Lattice parameter c of ZrHfSe2O2 (Pmm2) as a function of pressure

For ZrHfSe2O2 (Pmm2), the pressure is sought at which the lattice parameter c equals 7.37 Å, with a tolerance of 0.01 Å. The values are obtained from calculations with rSCAN in VASP. Only the settings 0, 2, 4, 6 and 8 GPa are accessible to calculation.

The search begins at 2 GPa, where the result is 7.53 Å. The result so far is too high. The relation that pressure usually shortens the lattice parameters determines the side on which the search continues, and the calculation at 4 GPa yields 7.47 Å. The last two runs, joined by a straight line, indicate the target at roughly 7.3 GPa. The closest setting that can be used is 8 GPa, where the result is 7.37 Å. The target is thereby reached within the tolerance, and the search closes after three runs.